The pressure at which LaAgSb2 (P4/nmm) reaches the wanted shear modulus

You wanted to know what pressure brings the shear modulus of LaAgSb2 (P4/nmm) to 38.47 GPa, give or take 0.60 GPa. I ran PBEsol calculations in VASP to find out. Bear in mind that the only settings available for runs are 0, 2, 4 and 8 GPa.

I started at 0 GPa, which gave 35.67 GPa.
The opening run took the setting at one limit of the range and fell short. Every remaining candidate therefore lay on one side, and 4 GPa came next, giving 41.62 GPa.
A linear estimate from the last two points puts the target at roughly 1.9 GPa, so the next run was at 2 GPa, the closest available setting, giving 38.64 GPa.
That falls within the tolerance, so no further runs were needed.